### Locating a wanted formation energy among crystals of space group C2

The task is to find, among 14 crystals of space group C2, the one with a formation energy of −2.4945 eV/atom within 0.1000 eV/atom. Calculations with PBE in SIESTA treat the candidates one by one. The following table gives the mean nearest-neighbour distance of each candidate from earlier calculations.

| candidate | mean nearest-neighbour distance (Å) |
|---|---|
| Al2GaIn2P5 | 2.4334 |
| Si3Ge | 2.3846 |
| In3As2P | 2.6340 |
| GaIn10Sn | 3.3002 |
| LaTa2AlS8 | 2.3975 |
| Sc4Se2SO3 | 2.2669 |
| TaGaAs | 2.6475 |
| ZnCu4HgSi2Se8 | 2.4163 |
| LaTa2AlO8 | 1.9430 |
| Sc4N3F3 | 2.0815 |
| YScSi2O7 | 1.7449 |
| HfTi | 2.9104 |
| HfMoO5 | 1.8894 |
| Cd4CuAuSn4 | 2.7750 |

The search relies on a trend from earlier results for crystals of space group C2: where the mean nearest-neighbour distance is larger, the formation energy is mostly higher as well.

1. The first candidate is Sc4N3F3. Its formation energy is −2.6298 eV/atom.
2. Too low. A candidate with a larger mean nearest-neighbour distance follows, namely Sc4Se2SO3 at 2.2669 Å, and yields −2.5168 eV/atom.

With this match, the search concludes after two runs.